We look for the pressure at which the minimum direct gap of CO2 (P3_221) reaches 10.348 eV within 0.010 eV, and answer this with GLLB-SC calculations in GPAW. Before these calculations, the crystal structures are relaxed with PBEsol. Calculations are possible at 0, 2.5, 5, 7.5 and 10 GPa and at no intermediate or further settings.

The first run, at 0 GPa, gives 10.247 eV. A first result below the target at the outermost setting leaves only one direction open. The search therefore turns to 2.5 GPa and finds 10.313 eV. A linear estimate from the last two runs places the target near 3.8 GPa. We run at 5 GPa, the closest setting available, and obtain 10.378 eV. Neither 2.5 GPa nor 5 GPa gives a result within the tolerance, although the target of 10.348 eV lies between them and no setting exists in between. The nearest result belongs to 5 GPa, with 10.378 eV, and a straight line through both results meets the target at approximately 3.8 GPa.